Finding the pressure that gives ZrTi6PtSi8 (Pm) a chosen mean nearest-neighbour distance

At which pressure does the mean nearest-neighbour distance of ZrTi6PtSi8 (Pm) reach 2.4584 Å, within 0.0020 Å? Calculations with r2SCAN in VASP 6.6.1 answer this. For this question the available settings are 0, 2.5, 5 and 7.5 GPa, and the answer must be drawn from among them.

The first run, at 0 GPa, gives 2.4900 Å. The value so far is too high. Since pressure usually brings the atoms closer together, the next setting lies on the side that corrects this, and it is 5 GPa. It gives 2.4687 Å. A linear estimate from the last two runs places the target near 7.4 GPa. We take the nearest available setting, 7.5 GPa, and obtain 2.4588 Å. The target of 2.4584 Å is thus met within the tolerance, and the search ends.